# Matching a set elastic constant C44 among crystals that contain arsenic

Among 9 crystals that contain arsenic, the search looks for an elastic constant C44 of 40 GPa, within 1 GPa. Each candidate is calculated in turn with PET-MAD-S 1.6 in UPET. Candidates and their volume per atom, known from earlier calculations:

```
candidate    structure  volume per atom (Å³)
Ga3In2SbAs4        R3m                26.256
AlGa2BiAs2       I-4m2                25.685
SiSnPb2As4         I-4                27.994
Al3SbAsN          P3m1                20.118
GaIn2As3          P3m1                26.590
Ca3AsI3          Pm-3m                34.459
MoSiAs          P4/nmm                15.110
Al3In3Sb5As       P3m1                31.000
ZnSnSbAs           R3m                28.254
```

Earlier results show a pattern for crystals that contain arsenic. Those with a larger volume per atom mostly have a lower elastic constant C44, which guides the next pick.

1. SiSnPb2As4 is run first and yields 13 GPa.
2. Too low. Next comes AlGa2BiAs2, with a smaller volume per atom of 25.685 Å³, giving 48 GPa.
3. A linear estimate gives a volume per atom of about 26.213 Å³. The closest remaining candidate is Ga3In2SbAs4, at 26.256 Å³, with 28 GPa.

No match found. The expected volume per atom runs from 25.685 Å³ to 26.256 Å³, based on the results so far and the search rule. No untried candidate lies in this interval. The nearest result was that of AlGa2BiAs2, at 48 GPa.